Among 13 crystals of space group P-4m2, one with a maximum zone-centre phonon frequency without LO shift of 539.7 cm⁻¹ is sought, within 20.0 cm⁻¹. The candidates are calculated one by one with PBE+D3 in CP2K. Each candidate has a known volume per atom from previous calculations. The table shows these values.

| candidate | volume per atom (Å³) |
|---|---|
| CdHgBr4 | 33.653 |
| Al2SbAs | 26.403 |
| LiAlBr4 | 25.072 |
| In2SbAs | 32.480 |
| AlGaBi2 | 32.688 |
| CdHgI4 | 41.975 |
| B2PN | 8.662 |
| GePbC2 | 15.029 |
| GaAlAs2 | 23.316 |
| In2AsP | 27.635 |
| GaAlP2 | 20.576 |
| AlGaIn2Sb4 | 32.738 |
| GaAlSb2 | 29.683 |

Earlier results for crystals of space group P-4m2 show a trend. Those with a larger volume per atom mostly have a lower maximum zone-centre phonon frequency without LO shift. This trend guides the choice of candidates. Candidate one is B2PN. Its calculated maximum zone-centre phonon frequency without LO shift is 914.1 cm⁻¹. This lies above the target. Next is LiAlBr4, whose volume per atom is larger, at 25.072 Å³. Its result is 334.6 cm⁻¹. A linear estimate from the last two results points to a volume per atom near 19.264 Å³. The closest remaining candidate is GaAlP2 (20.576 Å³). Its result is 436.7 cm⁻¹. By a straight line through the last two results, the target lies near a volume per atom of 16.040 Å³. The next candidate is GePbC2, with 15.029 Å³. It gives 618.4 cm⁻¹. The search stops with no crystal found. To fit, a crystal would need a volume per atom of at least 15.029 Å³ and at most 20.576 Å³. This follows from the results of four runs and from the rule used to pick candidates. No remaining candidate has such a volume per atom. The nearest value came from GePbC2, which has 618.4 cm⁻¹.